Which share of Ga replaced by Al brings the lattice parameter b of Ga5InN6 (Cm) to 3.223 Å within 0.004 Å? Runs with PBE in VASP answer this. Calculations exist for 0, 40, 60, 80 and 100 % and for no other settings.

The first run, at 100 %, gives 3.190 Å. After a first run at the end of the range that came out too low, only one direction is left. 80 % gives 3.206 Å. The linear estimate is about 59 %. We use 60 %, the nearest setting, and obtain 3.222 Å. This is within the tolerance, so the search ends.